# Searching among crystals that contain nitrogen for a target effective hole mass

Among 11 crystals that contain nitrogen, we search for one with an effective hole mass of 0.238 mₑ within 0.030 mₑ, calculating each candidate separately with r2SCAN in the unnamed code.

The table below lists the band gap of every candidate, taken from earlier calculations.

| candidate | structure | band gap (eV) |
|---|---|---|
| YSc3InN5 | R3m | 0.876 |
| Sc4Ga3N7 | C2/m | 1.044 |
| Sr6CSN2 | P4/mmm | 0.344 |
| ScInC3N6 | R3c | 3.215 |
| Sc4Al3N7 | C2/m | 0.762 |
| Y3In2N5 | R-3m | 1.859 |
| Al2Ga3InN6 | Cm | 2.258 |
| Y3Ga2InN6 | Cm | 1.669 |
| Sc2Al2InN5 | C2/m | 2.210 |
| Si2N2O | Cmc2_1 | 5.611 |
| Si4GeSnN8 | Pm | 3.285 |

For crystals that contain nitrogen, earlier results show that a larger band gap mostly goes with a larger effective hole mass, and the choice of candidates followed this trend.

The first calculation, for ScInC3N6, gives 1.204 mₑ.

The value lies above the target. The next candidate, Sc4Al3N7, has a smaller band gap of 0.762 eV and gives 0.444 mₑ.

This is too high, so a crystal with a smaller band gap is next: Sr6CSN2, whose band gap is 0.344 eV. It gives 0.251 mₑ.

The search stopped here, since this crystal gives the required value within the tolerance.